**Al8Mo3 (C2/m): strain along [010] under uniaxial stress needed for a given mean nearest-neighbour distance**

For Al8Mo3 (C2/m), the question is which strain along [010] under uniaxial stress gives a mean nearest-neighbour distance of 2.599 Å within 0.001 Å. Each run is a PBEsol calculation in the unnamed code. Calculations are available only at -3, -2, -1 and 0 %.

A first calculation at 0 % yields 2.615 Å. So far the value is too high. It is known that stretching a crystal usually moves its atoms apart. Accordingly −2 % is tried next and yields 2.604 Å.

A linear estimate through the last two points gives about −2.9 %, so the next run is at −3 %. It yields 2.599 Å. This satisfies the tolerance. No more settings are tried.